We want to find the biaxial strain in the (001) plane at which the mean nearest-neighbour distance of RuO2 (rutile) reaches 1.9470 Å, within 0.0020 Å. To answer this, we run PBEsol calculations in VASP. We are restricted here to a fixed set of settings, namely -1, 0, +1 and +2 %.

We begin at 0 %, which gives 1.9332 Å. We know that stretching a crystal usually moves its atoms apart. With the current value too low, this points to +2 % as the next setting, and the run there gives 1.9577 Å. A straight line through the last two runs reaches the target at about +1.1 %. The nearest setting available is +1 %, which gives 1.9458 Å. Since this falls within the tolerance, the search ends after three runs.